## Adjusting share of Se replaced by S to reach a set band gap for BiSbTe2Se (single layer)

The aim is to find the share of Se replaced by S at which the band gap of BiSbTe2Se (single layer) comes to 1.480 eV, within 0.006 eV, using GLLB-SC calculations in GPAW 26.7.0. Relaxation of the structures had been done with LDA in advance. The accessible settings are limited to 0, 33.3, 66.7 and 100 %, and no intermediate values can be run.

The search starts at 33.3 %, which gives 1.515 eV. The result lies above the target, but one run cannot tell which way to move. At 66.7 %, the second run gives 1.555 eV.

The last two runs, joined by a straight line, put the target near 4 %. 0 % is the closest available setting and gives 1.478 eV. That result lies within the tolerance, so the search stops here after three runs.